## Search among crystals of space group C2/m for a given band gap

I searched 8 crystals of space group C2/m for a band gap of 2.62 eV within 0.20 eV. The band gap of each candidate was computed individually with r2SCAN+D3(BJ) in VASP. The structures used here had previously been relaxed with PBEsol.

The candidates and their known mean atomic masses are as follows.

```
candidate	mean atomic mass (u)
In2Si2O7	36.2
In	114.8
Al2Ga2GeO8	30.3
NaLi5Br2Cl4	29.9
In2Ge2O7	44.3
In2CuSn	103.0
CaH2CClO3	17.2
NaN3	16.3
```

Among crystals of space group C2/m, a higher mean atomic mass has mostly gone with a smaller band gap in earlier results. This guided the choice of candidates. I began with In2Si2O7, which gave 3.57 eV. As the result was above the target, the next candidate needed a higher mean atomic mass. In2Ge2O7, with 44.3 u, gave 2.67 eV. This crystal is the one that was sought, and the search ended after two runs.